Among 11 crystals that contain antimony, which one has a bulk modulus of 60 GPa, to within 1 GPa? Each candidate is calculated in turn with PET-MAD-S 1.6+D3(BJ), using UPET. The table below lists the mean nearest-neighbour distance of every candidate, taken from earlier calculations.

| candidate | mean nearest-neighbour distance (Å) |
|---|---|
| Sb2SeSI2 (Pmn2_1) | 2.74 |
| Bi3SbSe6 (R3m) | 2.87 |
| Ga4SbAs3 (Amm2) | 2.47 |
| Sb2Se3 (R-3m) | 2.83 |
| Al4BSb5 (Imm2) | 2.51 |
| BaZnSbF (P4/nmm) | 2.69 |
| Ga2In3Sb5 (Cm) | 2.71 |
| GaIn4Sb4P (Cm) | 2.64 |
| SbAsTe2Se (Cm) | 2.85 |
| Li6SbAs (P4/nmm) | 2.68 |
| SrCa2SbN (P4/mmm) | 2.65 |

In earlier results for crystals that contain antimony, crystals with a larger mean nearest-neighbour distance have usually had a lower bulk modulus. The search makes use of this trend.

Our first candidate, Li6SbAs, gives 38 GPa.

Since the value is too low, we try Al4BSb5, whose mean nearest-neighbour distance is smaller at 2.51 Å. The result is 60 GPa.

This is the crystal we were looking for, so the search stops here.